Problem: which of the 10 crystals of two elements has an elastic constant C44 of 121 GPa, to within 4 GPa? The elastic constant C44 is calculated with SevenNet-l3i5 in SevenNet, one candidate at a time.

Earlier calculations give the volume per atom of each candidate, listed below.

```
candidate     structure  volume per atom (Å³)
Te3Se5            Pm-3m                  26.2
CdS         zinc blende                  26.2
NbC           rock salt                  11.4
TiNi3        Cu3Au type                  11.7
Ni2Si      antifluorite                  12.5
MoO3             P6/mmm                  15.5
CoPt            WC type                  13.7
NbP              I4_1md                  16.1
Rh3Ru5            Im-3m                  14.0
LaH2           fluorite                  15.1
```

For crystals of two elements, earlier results show the elastic constant C44 is mostly lower where the volume per atom is larger. That points the way. Starting with LaH2, the calculated elastic constant C44 is 25 GPa. Too low. We therefore take NbC, whose volume per atom is smaller (11.4 Å³), and obtain 121 GPa. That matches the target within the tolerance, and the search is complete after two runs.